# Finding a target density within crystals that contain gold

Among 9 crystals that contain gold, we look for a density of 12.012 g/cm³, allowing a tolerance of 0.200 g/cm³. The density is computed with SevenNet-l3i5 in SevenNet, one candidate at a time. The mean atomic mass of each candidate is already known and is listed below.

```
candidate,structure,mean atomic mass (u)
AgAuPb8,C222,196
Cd2CuAuPb2,F222,150
Sr2CuAuO4,C2/m,62
CoAuSe4,P2_1/c,95
AuBi2,P6/mmm,205
In2AuSb3,P-3m1,132
CoCu2Au,F-43m,96
CuAu2Sn3,P-3m1,136
Cu5AuSn6,C2/m,102
```

Earlier results for crystals that contain gold show a tendency for the density to be higher when the mean atomic mass is higher. This is used to guide the selection.

1. Starting with Cu5AuSn6, we obtain a density of 8.467 g/cm³.
2. The value falls short of the target, so we turn to a higher mean atomic mass and calculate AgAuPb8 (196 u), which yields 10.984 g/cm³.
3. The result lies below the target. Moving to a higher mean atomic mass, we calculate AuBi2 (mean atomic mass 205 u) and find 11.943 g/cm³.

This crystal is therefore the one that was sought, and the search ends after three runs.